At which share of S replaced by Se does the lattice parameter a of Nb3SnS8 (single layer) reach 7.305 Å, within 0.010 Å? We answer this with PET-OMat-S calculations in UPET 0.3.1. Only the settings 0, 25, 62.5, 75 and 100 % are available for runs.

The search begins at 0 %, which gives 7.141 Å. The first result, taken at an end of the range, was too low. That leaves settings on one side only, so we go on with 25 %, which yields 7.201 Å.

Draw a straight line through the last two results: it hits the target near 68 %. The nearest setting we can use is 62.5 %, and it gives 7.300 Å. That is close enough to the target of 7.305 Å, and we are done after three runs.